How to pick, from crystals that contain nitrogen, a crystal with a chosen minimum direct gap

The task is to pick, from 8 crystals that contain nitrogen, the one whose minimum direct gap is 0.805 eV within 0.200 eV. We work through the candidates one by one, using RPBE+D3 in GPAW. Before these calculations, the crystal structures had been relaxed with a different method, PBEsol. We already have the mean atomic mass for all the candidates, as listed here.

```
candidate       mean atomic mass (u)
Ge3N4 (P6_3/m)                  39.1
GaAlN2 (Cm)                     31.2
BN (wurtzite)                   12.4
Si3N4 (P6_3/m)                  20.0
Sn3N4 (P6_3/m)                  58.9
AlGa2N3 (Imm2)                  34.7
AlIn2N3 (Imm2)                  49.8
AlBAsN (R3m)                    31.7
```

A useful pattern from earlier results: among crystals that contain nitrogen, a higher mean atomic mass mostly comes with a smaller minimum direct gap. We will use this as a guide.

We start with Si3N4. The calculation gives 4.600 eV. We are above the target, so we go to AlGa2N3, whose mean atomic mass of 34.7 u is higher. This gives 2.595 eV. If the mean atomic mass and the result were linked by a straight line, the target would sit at about 47.8 u. We choose AlIn2N3, whose mean atomic mass of 49.8 u is closest, and get 0.617 eV. This crystal matches the target closely enough, and the search is complete.